Determination of the biaxial strain in the (0001) plane that yields a prescribed density in Si3GeC4 (P3m1)

Calculations with PBEsol in VASP 6.6.1 are used to find the biaxial strain in the (0001) plane for which Si3GeC4 (P3m1) attains a density of 4.060 g/cm³, to within 0.007 g/cm³. The settings considered here are restricted to -1.5, -1, -0.5 and 0 %.

The first run, at 0 %, yields 3.967 g/cm³. It is known that stretching a crystal usually lowers its density. With the current value too low, the calculation was therefore repeated at -1 %, which yielded 4.038 g/cm³.

A straight line through the last two runs reaches the target at about -1.31 %. The nearest available setting, -1.5 %, gives 4.074 g/cm³. Between the neighbouring settings -1.5 % and -1 %, the computed values pass the target of 4.060 g/cm³, but neither is within the tolerance. The smallest deviation is found for -1.5 %, at 4.074 g/cm³. Interpolating linearly between the two gives an estimate of about -1.31 % for the target.